Setting the volume per atom of Si (Ia-3) by adjusting the biaxial strain in the (001) plane

I want the biaxial strain in the (001) plane at which Si (Ia-3) has a volume per atom of 18.53 Å³, to within 0.01 Å³. To find it, I run EDIP calculations in LAMMPS 22 Jul 2025. Only the following settings can be computed: -2, -1, 0, +1 and +2 %.

At 0 % I obtain 18.71 Å³. -1 % is the next setting I try, because the value is too high and stretching a crystal usually gives it more volume. It yields 18.63 Å³. A straight line through the last two runs reaches the target at about -2.2 %. The nearest available setting is -2 %, which gives 18.53 Å³. This is within the tolerance, so the search ends here after three runs.